Searching among crystals that contain magnesium for a crystal with a target minimum direct gap

Which of 10 crystals that contain magnesium has a minimum direct gap of 0.641 eV, within 0.070 eV? The minimum direct gap is calculated for one candidate at a time with HSE06 in VASP 6.6.1. Lattice and atomic positions were taken from an earlier relaxation carried out with r2SCAN.

Known values of the mean atomic mass for the candidates are as follows.

| candidate | mean atomic mass (u) |
|---|---|
| Rb2Mg2SbP (P4mm) | 62.0 |
| Mg6Te5Se (Cmmm) | 71.9 |
| MgSnPbSe3 (P3m1) | 97.9 |
| MgCd2SeS2 (Imm2) | 65.4 |
| NaMg2AlTe4 (I-42m) | 76.1 |
| MgZn2Te3 (Cmc2_1) | 89.6 |
| MgZn3Se2S2 (P3m1) | 55.3 |
| BaMg2AsP (P4mm) | 58.4 |
| MgCd2Se3 (P3m1) | 81.0 |
| MgSnO3 (Pnma) | 38.2 |

Among crystals that contain magnesium, a higher mean atomic mass has mostly gone together with a smaller minimum direct gap in earlier results. The search uses this as a guide.

We start with Rb2Mg2SbP. Its minimum direct gap comes out as 1.767 eV.

The value is too high. We move to a higher mean atomic mass and take MgCd2Se3 (81.0 u), which gives 1.924 eV.

This runs against the rule of thumb: the result for MgCd2Se3 lies further from the target. The mean atomic mass is therefore not the only thing that matters, and the search proceeds. Because the last result exceeds the target, MgSnPbSe3 is taken next for its higher mean atomic mass of 97.9 u. Its result is 0.684 eV.

The deviation is within the tolerance. The crystal sought has therefore been found after three runs.